Calculations with MACE-MPA-0 in MACE were used to determine the share of O replaced by S at which SiGeO4 (I-4) attains a mean nearest-neighbour distance of 1.8256 Å, within 0.0300 Å. Only the settings 0, 25, 50, 75 and 100 % are accessible in the present set of runs.

At 75 %, the initial calculation yields 1.9277 Å. To establish a direction after this too-high value, we calculated at 25 %, obtaining 1.7451 Å. From a straight line through the two most recent points, the target lies at roughly 47 %. At 50 %, the closest setting available, we obtain 1.8400 Å. The result agrees with the target of 1.8256 Å within the tolerance, so the search stopped here.